We have been working through 13 crystals of three elements to find one with a minimum direct gap of 2.024 eV, within 0.100 eV, by calculating the minimum direct gap of each candidate in turn with mBJ in VASP 6.6.1. The geometries entering these calculations come from an earlier relaxation with PBEsol.

The table below gives the mean atomic mass of each candidate, which was known before the search began.

\begin{tabular}{lrr}
\hline
candidate & structure & mean atomic mass (u) \\
\hline
Al4GaAs5 & R3m & 55.23 \\
Sr3SeO2 & P-3m1 & 62.30 \\
Al5As3P2 & R3m & 42.16 \\
Al4SbAs3 & R3m & 56.81 \\
ZrSi2O6 & C222 & 27.04 \\
BaSi6N8 & Imm2 & 27.86 \\
Y3CF5 & P-62m & 41.52 \\
ScAgO2 & R3m & 46.21 \\
Cd2TeSe & P3m1 & 107.85 \\
Bi2SeO2 & I4/mmm & 105.79 \\
LiNbO3 & R-3 & 29.57 \\
Sr2TiO4 & I4/mmm & 41.01 \\
KAgO2 & Cmcm & 44.74 \\
\hline
\end{tabular}

Among crystals of three elements, a higher mean atomic mass has generally gone together with a smaller minimum direct gap in earlier results, so the search was steered accordingly.

For Al4SbAs3, the first candidate, the minimum direct gap turned out to be 1.448 eV. The result was too low. We therefore chose a candidate with a lower mean atomic mass, ScAgO2 with 46.21 u, and obtained 3.402 eV. Following a straight line through the previous two results, we looked for a mean atomic mass near 53.69 u. The best match left was Al4GaAs5, with 55.23 u, and it gave 2.074 eV. That matches the target of 2.024 eV, and the search was complete.